This section traces a search for the strain along [110] under uniaxial stress at which the density of YN (rock salt) equals 5.936 g/cm³, within 0.006 g/cm³, based on PET-OMat-S+D3(BJ) calculations performed in UPET. Calculations are available only at the following settings: -1.6, -0.8, 0, +0.8 and +1.6 %.

A first calculation at +1.6 % gives a value of 5.879 g/cm³. The current value is too low, and the physics offers a clear guide here: stretching a crystal usually lowers its density. Following this, the search turns to 0 %, where the value is 5.936 g/cm³. The value falls within the tolerance, and the search stops here, having used two runs.